To find a crystal with a minimum direct gap of 3.404 eV (tolerance 0.200 eV) among 11 crystals of space group I4/mcm that contain fluorine, we calculated candidates individually with PBEsol in VASP. For each candidate, the table below lists the mean nearest-neighbour distance from earlier calculations.

```
candidate  mean nearest-neighbour distance (Å)
KAgF4                                    2.046
AlTlF4                                   1.986
Tl3SeO4F                                 2.161
LiHF2                                    1.415
KBrF4                                    2.055
NaHF2                                    1.469
KHF2                                     1.545
CsHF2                                    1.627
KAuF4                                    2.063
K3SeO4F                                  2.128
Na3SeO4F                                 2.003
```

Guided by earlier results for crystals of space group I4/mcm that contain fluorine, candidates were chosen on the basis that a larger mean nearest-neighbour distance mostly goes with a smaller minimum direct gap among them.

For KAgF4, the first candidate, the calculated minimum direct gap is 1.869 eV.

Being too low, the value calls for a smaller mean nearest-neighbour distance. For Na3SeO4F, with 2.003 Å, the result is 3.542 eV.

No other candidates were needed, because this crystal meets the target of 3.404 eV within the tolerance.